Finding a suitable Young's modulus among crystals of space group P-3m1

This page records a search among 12 crystals of space group P-3m1 for a Young's modulus of 111 GPa (tolerance 9 GPa). Each candidate was calculated individually with MACE-MPA-0+D3(BJ) as implemented in MACE. Values of the volume per atom from earlier calculations are available for all candidates and are shown in the table.

```
candidate   volume per atom (Å³)
Bi4As2Se3                   27.7
Sc2CdSnO6                   13.2
Mg3ZnGe2O8                  11.1
CaMg2Bi2                    29.2
BaSr2Hf3O9                  14.2
BaSr2Ti3O9                  12.3
GaInSe2                     27.5
CaMg2Sb2                    27.5
TaAg3Sb2O9                  12.6
Ba3HfTi2O9                  13.4
CaMg2As2                    22.7
Ba3Zr2TiO9                  14.4
```

For crystals of space group P-3m1, earlier results indicate that the Young's modulus is mostly lower where the volume per atom is larger. The choice of candidates follows this tendency.

The first candidate is Bi4As2Se3, whose Young's modulus comes out as 45 GPa.

The value lies below the target. CaMg2As2, whose volume per atom is smaller at 22.7 Å³, is therefore calculated next and gives 93 GPa.

As the result falls short of the target, the search moves to a smaller volume per atom. The next candidate, Ba3Zr2TiO9 (14.4 Å³), yields 229 GPa.

No untried candidate has a volume per atom in the range from 14.4 Å³ to 22.7 Å³, which is where the results so far and the guiding rule place the wanted crystal. The search therefore stops here. The nearest value obtained was 93 GPa, for CaMg2As2.